Take Al2O3 (R-3c). Which shear strain between [0001] and [11-20] gives it a mean nearest-neighbour distance of 1.8516 Å, to within 0.0005 Å? We'll find out by running BLYP+D3(BJ) in SIESTA. We can't pick any setting we like. We can run at 0, +1.5, +3 and +4.5 %, and only there.

Start with 0 %. It comes out at 1.8621 Å. Too high at the extreme setting. So we can drop that end and look only the other way. +1.5 % is next. The result is 1.8589 Å.

The straight line through the last two results reaches the target near +4.9 %. So next is +4.5 %, the closest we have. That gives 1.8517 Å. That is inside the tolerance. We end the search after three runs.